Finding the biaxial strain in the (0001) plane that gave Y3AlO6 (R3) a set in-plane stress

The question was at which biaxial strain in the (0001) plane the in-plane stress of Y3AlO6 (R3) came to 4.343 GPa, within 0.500 GPa. This was answered by PBEsol calculations in VASP. Settings available for the runs: -1.6, -0.8, +0.8 and +1.6 %. Nothing in between could be run.

The first run, at -0.8 %, gave -2.769 GPa.

The value so far was too low. Since more stretching needs more tensile stress, the next run used +0.8 %, on the side this pointed to, and gave 2.696 GPa.

The last two results, joined by a straight line, put the target near +1.28 %. The next run was at +1.6 %, the closest available, and gave 5.317 GPa.

The search stopped without success. Runs at the neighbouring settings +0.8 % and +1.6 % fell on either side of the target, 4.343 GPa, both outside the tolerance. +1.6 % was the closer, with 5.317 GPa. By linear interpolation the target corresponded to about +1.30 %.